At which pressure does the lattice parameter a of Co3PdPt2O6 (C2/m) reach 4.777 Å, within 0.007 Å? Runs with PET-OMat-S in UPET answer this. The choice is limited to 0, 4, 8 and 16 GPa, since calculations are possible at these settings and at no others.

The search begins at 0 GPa, with a result of 4.930 Å. It is known that pressure usually shortens the lattice parameters. Because the current value is too high, the next run used 4 GPa and obtained 4.887 Å. A linear estimate puts the target at roughly 14.2 GPa, so the next run is at 16 GPa, the closest setting. It gives 4.780 Å. This is within the tolerance. The search is complete after three runs.

Taken together, the runs form the sequence shown in the table below, from first to last.

```
pressure (GPa)	a (Å)
0	4.930
4	4.887
16	4.780
```